**Identification of a crystal with a given band gap from among crystals that contain gallium**

Among 13 crystals that contain gallium, one is sought whose band gap equals 2.6 eV within 0.2 eV. The candidates are calculated one after the other with LDA in GPAW. The structures entering these calculations were taken from an earlier relaxation with PBEsol.

The following table gives the mean atomic mass of all candidates, as known beforehand.

\begin{tabular}{lrr}
\hline
candidate & structure & mean atomic mass (u) \\
\hline
Al2GaIn2As5 & C2 & 72.79 \\
GaInN2 & R-3m & 53.14 \\
GaRu3 & Fm-3m & 93.23 \\
GaSb2N3 & Cm & 59.21 \\
AlGaO3 & R32 & 28.94 \\
Al2Ga5InN8 & P-42m & 39.34 \\
GaTlTeSe & P4mm & 120.17 \\
GaNO4 & I-4 & 24.62 \\
GaInSbAs & R3m & 95.31 \\
ScGaN2 & P2/m & 35.67 \\
MgGa2O4 & Imma & 32.54 \\
Ga5InSb2As4 & Pm & 83.89 \\
Sc3GaO6 & R3 & 30.06 \\
\hline
\end{tabular}

Among crystals that contain gallium, the band gap has in earlier results mostly fallen as the mean atomic mass rises, and the search is guided accordingly. Starting with GaRu3, the calculated band gap is 0.0 eV. The value is too low. Taking Al2Ga5InN8 next, whose mean atomic mass is 39.34 u and thus lower, gives 2.0 eV. The result lies below the target. The next choice is therefore AlGaO3, whose mean atomic mass of 28.94 u is lower. Its result is 4.0 eV. The last two results suggest, by a linear estimate, a mean atomic mass of about 36.22 u. ScGaN2 is closest among those left, at 35.67 u. It yields 0.8 eV. The last two results, joined by a straight line, point to a mean atomic mass of about 31.88 u. The nearest candidate left is MgGa2O4 (32.54 u), which gives 2.6 eV. This lies within the tolerance, and the crystal is accordingly the one sought.